## Looking through crystals that contain tantalum for a target formation energy

We look for a crystal among 16 crystals that contain tantalum whose formation energy is −2.66 eV/atom, within 0.10 eV/atom. The formation energy is calculated with PBE, using Quantum ESPRESSO 7.5, for one candidate after the other. The mean nearest-neighbour distance of each candidate is known from earlier calculations and is listed below.

| candidate | mean nearest-neighbour distance (Å) |
|---|---|
| TiTaC2 (P4/mmm) | 2.20 |
| ScTaPb2O6 (Pmm2) | 2.06 |
| LuTaSi2O8 (I-4) | 1.74 |
| ZrTa2CdO8 (Cm) | 1.97 |
| Li2TaSbO6 (P4/m) | 2.06 |
| TaAl10W (P312) | 2.77 |
| Li2MgTa2O7 (I4/mmm) | 2.03 |
| RbLiTa2O6 (Amm2) | 2.02 |
| Li2TaPO6 (R3) | 1.80 |
| Ba2ScTaO6 (Pmm2) | 2.17 |
| TiTaRu2 (Pmma) | 2.66 |
| Ta2RuRe (Heusler) | 2.76 |
| TiTaSi2 (Cmmm) | 2.58 |
| ScTaPd2Pb2 (R3m) | 2.73 |
| TaAlRu2 (P4/mmm) | 2.67 |
| TaWSi4 (Cmmm) | 2.66 |

Among crystals that contain tantalum, earlier results suggest that the formation energy is mostly higher when the mean nearest-neighbour distance is larger. The search makes use of this trend. A first calculation for TaAlRu2 gives −0.66 eV/atom. Too high. The next choice is RbLiTa2O6, with a smaller mean nearest-neighbour distance of 2.02 Å, and it yields −2.59 eV/atom. With a result this close to −2.66 eV/atom, this crystal is the answer, found after two runs.